Picking a crystal with a set band gap from crystals of three elements

The aim is to find, among 11 crystals of three elements, a crystal with a band gap of 0.71 eV within 0.10 eV. Candidates are calculated one after another with PBEsol in ABINIT. Each candidate is listed here with its mean atomic mass, which needs no new calculation.

| candidate | mean atomic mass (u) |
|---|---|
| MgV2O6 (Amm2) | 25 |
| AlB3N4 (P-43m) | 14 |
| Nb2CN (P-6m2) | 53 |
| LiCrRu2 (Heusler) | 65 |
| Li4PCl (R-3m) | 16 |
| NbSiC2 (P3m1) | 36 |
| CoCuW6 (Pm-3) | 153 |
| Be6Te5S (Cm) | 60 |
| NaTaO3 (Cmcm) | 50 |
| HfWO5 (Pmc2_1) | 63 |
| GaHO2 (Pnma) | 26 |

The choice here is guided by earlier results for crystals of three elements: a higher mean atomic mass mostly comes with a smaller band gap.

Calculating Be6Te5S first gives a band gap of 1.69 eV.

This is too high, so a crystal with a higher mean atomic mass is tried next: LiCrRu2, whose mean atomic mass is 65 u. It gives 0.00 eV.

To bring the value up, the search moves to a lower mean atomic mass. With 63 u, HfWO5 is chosen, and it gives 0.75 eV.

This is the crystal that was sought, and no further candidates need to be checked.